**Search over biaxial strain in its plane for a wanted mean nearest-neighbour distance of GaTe (single layer)**

The mean nearest-neighbour distance of GaTe (single layer) is to reach 2.5165 Å within 0.0010 Å. The biaxial strain in its plane needed is found by calculations with LDA in GPAW. The available settings are limited to -2.4, -1.2, 0, +1.2 and +2.4 %.

First run at 0 % gives 2.5210 Å. It is known that stretching a crystal usually moves its atoms apart. With the value too high, this favours -2.4 %, which gives 2.5061 Å.

The last two runs, joined by a straight line, put the target near -0.7 %. At -1.2 %, the closest setting available: 2.5135 Å. The target 2.5165 Å lies between the results for -1.2 % and 0 %, yet both miss the tolerance. The nearest is -1.2 %, at 2.5135 Å. Interpolating linearly gives roughly -0.7 %.

All runs, in the order made:

```
strain (%)  mean nearest-neighbour distance (Å)
0                                        2.5210
-2.4                                     2.5061
-1.2                                     2.5135
```